Search over strain along [010] under uniaxial stress for a chosen transverse strain of ZrHf3SeS7 (Cm)

At which strain along [010] under uniaxial stress does the transverse strain of ZrHf3SeS7 (Cm) come to 0.38 %, within 0.04 %? This was answered with PBE+D3(BJ) calculations in VASP 6.6.1. Runs were possible only at -2.4, -1.2, +1.2 and +2.4 %.

Run 1 was made at +1.2 % and gave −0.21 %.
The last value came out too low. As a crystal that is stretched in one direction usually shrinks across it, the appropriate side was clear, and −1.2 % produced 0.20 %.
From a straight line through the last two points, the target lay at about −2.3 %. A run at the nearest available setting, −2.4 %, returned 0.39 %.
This was close enough to 0.38 % to end the search. In total it took three runs.